At which share of In replaced by Ga does the maximum zone-centre vibration frequency of In2O3 (R-3c) come to 628.5 cm⁻¹, within a tolerance of 4.0 cm⁻¹? Calculations with PBEsol, carried out in VASP, are used to answer this. Runs were possible at 0, 25, 50, 75 and 100 % only, and the discussion below is confined to these settings.

Beginning at 100 %, the first run returns 669.3 cm⁻¹. The value obtained at the extreme setting used first is too high. This leaves only the settings on one side to be examined, beginning with 50 %, for which the calculation gives 631.2 cm⁻¹. This lies within the tolerance, and the search therefore ends after two runs.